# Worked example: which of the crystals that contain titanium has the wanted transverse speed of sound

Our target is a transverse speed of sound of 4.1 km/s, with a tolerance of 0.1 km/s. The candidates are 13 crystals that contain titanium. We compute their transverse speeds of sound one by one with PET-OMat-S in UPET 0.3.1.

We already know the mean nearest-neighbour distance for every candidate from earlier calculations. They are collected in the following table.

```
candidate           structure  mean nearest-neighbour distance (Å)
TiTaV2C4                 C2/m                                 2.10
TiVIrMo                 F-43m                                 2.67
Ti6Co2NiW3               Cmmm                                 2.65
YTiO3        cubic perovskite                                 2.11
TiV3Co4Si4                 Pm                                 2.35
Ti7C3N4                  I4mm                                 2.12
Ti3Pd3Si2Ge             P-62m                                 2.53
TiNbCo4                   R3m                                 2.48
Ti4MoAs4C                P3m1                                 2.49
TiTaCo3Ru3               P4mm                                 2.59
Ti2HgSn                  Pmmm                                 2.98
TiCo2MoSi2             Pmc2_1                                 2.37
TiV2MoN4                 P3m1                                 2.09
```

For crystals that contain titanium, earlier results link the mean nearest-neighbour distance to the transverse speed of sound. A larger mean nearest-neighbour distance mostly comes with a lower transverse speed of sound. The search follows this trend.

We start with Ti6Co2NiW3. The calculation gives 2.4 km/s.

We are below the target. We therefore move to a smaller mean nearest-neighbour distance. The candidate TiV3Co4Si4 has 2.35 Å and gives 4.1 km/s.

The value matches the target within the tolerance. This crystal is the one sought, found after two runs.